## Tuning the effective electron mass of W4TeSe7 (P3m1) by biaxial strain in the (0001) plane

At which biaxial strain in the (0001) plane does the effective electron mass of W4TeSe7 (P3m1) reach 0.404 mₑ, within 0.007 mₑ? This is determined by calculations with PBE in CP2K 2026.2. Relaxation of the structures had been done with PBE+D3(BJ) in advance. The available settings are limited to -4.5, -3, -1.5 and 0 %.

Starting at 0 %, a value of 0.498 mₑ is found.

-3 % was chosen next, because the first run, made at one end of the range, had given a value that was too high and left settings on only one side. It gave 0.401 mₑ.

This meets the target of 0.404 mₑ within the tolerance. No further runs were made.